## Screening of crystals of space group F-43m for a chosen formation energy

Among 12 crystals of space group F-43m, I searched for one whose formation energy is −3.290 eV/atom to within 0.100 eV/atom. Each candidate was calculated separately with MACE-MPA-0 in MACE 0.3.16. I start from the mean nearest-neighbour distance of the candidates, which earlier calculations have already determined. The values are listed below.

```
candidate,mean nearest-neighbour distance (Å)
MgTaZnRe,2.7390
MnFePdSi,2.5437
NaHfTiBiO6,2.1365
BaSrZrTiO6,2.1849
K2MgSnO4,2.3675
SrTiSnPbS6,2.6146
LiLu4AlSe8,2.5958
Sc2InPd,2.9390
Mn2CoGe,2.4902
ZnIn4CdS8,2.5215
BaNaTiBiO6,2.1802
AlMo4S8,2.3261
```

For crystals of space group F-43m, earlier results show that a larger mean nearest-neighbour distance mostly goes with a higher formation energy, and I choose the next candidate on that basis.

1. My first calculation was for LiLu4AlSe8. It gave −1.609 eV/atom.
2. Since the value exceeds the target, I took BaSrZrTiO6, whose mean nearest-neighbour distance is smaller at 2.1849 Å. The result was −3.307 eV/atom.

This crystal is the one I was looking for.